Finding the strain along [11-20] under uniaxial stress that gives Si2GeSn (R3m) the wanted volume per atom

To find the strain along [11-20] under uniaxial stress that brings the volume per atom of Si2GeSn (R3m) to 24.08 Å³, within a tolerance of 0.01 Å³, a sequence of r2SCAN calculations was run with the unnamed plane-wave code. Because runs can be performed only at -1.5, -1, -0.5 and 0 %, the discussion that follows is confined to these settings.

Starting at 0 %, one obtains 24.15 Å³. The result so far was too high, and since stretching a crystal usually gives it more volume, the next run used -0.5 %, which gave 24.08 Å³. Since this meets the target of 24.08 Å³ within the tolerance, the search ended here, having required two runs in all.